The search is for a crystal among 17 films with (10-10) faces whose surface energy is 0.998 J/m² within 0.080 J/m². Calculations with PBEsol in VASP 6.6.1 are done for one candidate at a time. Values of mean nearest-neighbour distance known from earlier calculations are listed below for each candidate:

\begin{tabular}{lrrr}
\hline
candidate & crystal structure & film & mean nearest-neighbour distance (Å) \\
\hline
CuBi(10-10) & NiAs type & 15.0 Å & 2.6352 \\
LiMg2(10-10) & P-3m1 & 8.2 Å & 3.0262 \\
Cu2Ag(10-10) & P-3m1 & 7.0 Å & 2.5030 \\
ScInN2(10-10) & R-3m & 5.6 Å & 2.0832 \\
SbTe(10-10) & P-3m1 & 8.7 Å & 2.8560 \\
TaMoN2(10-10) & P-3m1 & 9.9 Å & 2.1304 \\
TiSiC2(10-10) & P6\_3mc & 14.0 Å & 1.9004 \\
Ti2NCl(10-10) & P-3m1 & 7.9 Å & 2.1357 \\
AlP(10-10) & wurtzite & 6.7 Å & 2.3049 \\
CoNi(10-10) & R-3m & 5.6 Å & 2.3825 \\
SrMg2(10-10) & P6\_3/mmc & 11.1 Å & 3.2923 \\
NiCuSb2(10-10) & P-3m1 & 7.0 Å & 2.4993 \\
NiCu(10-10) & R-3m & 4.3 Å & 2.3670 \\
ZnNiSn2(10-10) & P-3m1 & 7.2 Å & 2.5225 \\
CoAg(10-10) & R-3m & 5.4 Å & 2.4541 \\
NbN(10-10) & NiAs type & 5.0 Å & 2.1153 \\
MgTe(10-10) & P6\_3mc & 7.9 Å & 2.7453 \\
\hline
\end{tabular}

Previous results on films with (10-10) faces were used as a guide. For these, a larger mean nearest-neighbour distance has mostly been accompanied by a lower surface energy.

For MgTe(10-10), taken as the first candidate, 0.360 J/m² is obtained. Too low a value is obtained, so the search moves to a smaller mean nearest-neighbour distance. CoAg(10-10), at 2.4541 Å, gives 1.404 J/m². A straight line through the last two results puts the target at a mean nearest-neighbour distance of about 2.5673 Å. Of the remaining candidates, ZnNiSn2(10-10) comes nearest (2.5225 Å), and it gives 0.997 J/m². The search therefore stops here, since this is the crystal that was sought.